At what strain along [001] under uniaxial stress does Ti4CN3 (P4/mmm) reach a volume per atom of 9.86 Å³, within 0.01 Å³? I addressed this with a series of PBE calculations in ABINIT. Calculations can be carried out only at the following settings: -2, -1, 0, +1 and +2 %.

The initial calculation at +1 % resulted in 9.79 Å³. It is known that stretching a crystal usually gives it more volume. As my value so far was too low, I moved to +2 %, where the calculation gave 9.85 Å³. This lies within the tolerance around the target of 9.86 Å³, so I ended the search after two runs.